Tuning GeSiC2 (P3m1) to a wanted band gap by varying the share of Ge replaced by Pb

At what share of Ge replaced by Pb does GeSiC2 (P3m1) reach a band gap of 2.2 eV, to within 0.1 eV? Calculations with PBE in PySCF 2.15.1 can settle this. The crystal structures were relaxed beforehand with PBEsol, not with the method used for these values. Only the following settings are available for the runs: 0, 33.3, 66.7 and 100 %.

The first run, at 66.7 %, gives 1.4 eV. This falls short of the target. To find out which way to move, the next run is at 33.3 %, and it comes out at 1.9 eV. The linear estimate through the last two runs is about 13 %. Running the nearest setting, 0 %, gives 2.4 eV. Between 0 % and 33.3 % the result passes through 2.2 eV, yet both land outside the tolerance. There is no setting in between to try. Of the two, 0 % comes closer, giving 2.4 eV. Interpolating linearly, the target would be reached at roughly 13 %.

For reference, here are all the runs described above, in the order they were made:

| share replaced (%) | band gap (eV) |
|---|---|
| 66.7 | 1.4 |
| 33.3 | 1.9 |
| 0 | 2.4 |